The net spin moment per atom of films that contain iron and a search for a target value

Using GPAW 26.7.0 with PBE, the net spin moment per atom is calculated for one candidate at a time, to find which of 12 films that contain iron has a value of 1.74 μB, within 0.06 μB.

The following table shows the density of states near the Fermi level of the candidates, which is known from earlier calculations.

| candidate | crystal structure | film | DOS within 0.2 eV of the Fermi level (states/eV per atom) |
|---|---|---|---|
| NaFeAs(100) | – | 8 Å, As at the surface | 0.511 |
| Fe3Ni(111) | Cu3Au type | 8.3 Å | 1.210 |
| FeCoB2(010) | Amm2 | 4.3 Å | 0.893 |
| FeNiPt2(110) | P4/mmm | 5.8 Å | 1.355 |
| FeGe(10-10) | P6/mmm | 14.3 Å | 0.676 |
| MnFe6(100) | C2/m | 13.3 Å | 1.053 |
| FeCoPd(100) | I4mm | 5.6 Å | 0.825 |
| FeCo2(0001) | CdI2 type | 12.3 Å | 1.273 |
| FeCoNi(11-20) | P3m1 | 10.0 Å | 0.931 |
| FeB(001) | Cmcm | 5.9 Å | 0.763 |
| NbFe6Ge6(10-11) | P6/mmm | 11.5 Å | 0.917 |
| Fe2CuAuBi2(001) | P-4m2 | 7.6 Å | 1.040 |

The choice of candidates was guided by a trend seen in earlier results for films that contain iron: those with a higher density of states near the Fermi level mostly have a larger net spin moment per atom.

For the first candidate, FeGe(10-10), the calculated net spin moment per atom is 0.78 μB. Since the result is below the target, a crystal with a higher density of states near the Fermi level is chosen next. This is MnFe6(100), whose density of states near the Fermi level is 1.053 states/eV per atom, and it gives 2.15 μB. A straight line through the two latest results points to a density of states near the Fermi level near 0.940 states/eV per atom. The remaining candidate closest to this is FeCoNi(11-20) (0.931 states/eV per atom). The calculation yields 1.69 μB. This result is close enough to the target of 1.74 μB, so the search ends with this crystal after three runs.